To find which of 15 films that contain oxygen had an electron affinity of 2.632 eV (tolerance 0.200 eV), I calculated the electron affinity candidate by candidate using VASP 6.6.1 with LAK. The structures were not relaxed in these runs, as that had already been done with PBE.

I started from the band gap values that earlier calculations had produced for the candidates:

```
candidate        crystal structure                     film  band gap (eV)
MgSiO3(100)                   C2/m                   18.8 Å            5.3
SrO(001)                 rock salt                    7.8 Å            2.6
Lu2SeO2(0001)                    –  12 Å, Se at the surface            1.5
NaBiO2(001)                   C2/c                    9.6 Å            2.4
AlGaO3(100)                   C2/m                   11.8 Å            3.8
Mg2TiSiO6(0001)                  –   9 Å, Si at the surface            4.0
ZnWO4(001)                    P2/c                   10.0 Å            3.6
LaLuO3(11-20)                 P3m1                    3.8 Å            3.3
NiWO4(001)                    P2/c                    5.0 Å            1.8
Mg2SO(110)                  P4/mmm                   19.4 Å            3.9
LuScO3(001)                   C2/m                    5.9 Å            4.0
ZrSnO4(001)               I4_1/amd                    3.4 Å            0.9
Ag2SO4(001)                   Fddd                    6.1 Å            2.0
SiO2(100)                   Pna2_1                    5.1 Å            6.1
TiSnPb2O6(100)                I4/m                    8.5 Å            2.2
```

Earlier results for films that contain oxygen showed that those with a larger band gap mostly had a smaller electron affinity, so I used that to guide the choice.

1. The search began with Lu2SeO2(0001), for which I got 4.765 eV.
2. The result was above the target, so the next candidate needed a larger band gap. I chose ZnWO4(001) (3.6 eV), which gave 4.499 eV.
3. Too high, so I moved to a larger band gap and tried MgSiO3(100), whose band gap is 5.3 eV. The result was 2.870 eV.
4. From a linear estimate based on the last two results, the target corresponded to a band gap of roughly 5.5 eV. The closest remaining candidate was SiO2(100), at 6.1 eV, which gave 2.765 eV.

With this crystal inside the tolerance, the search was complete after four runs.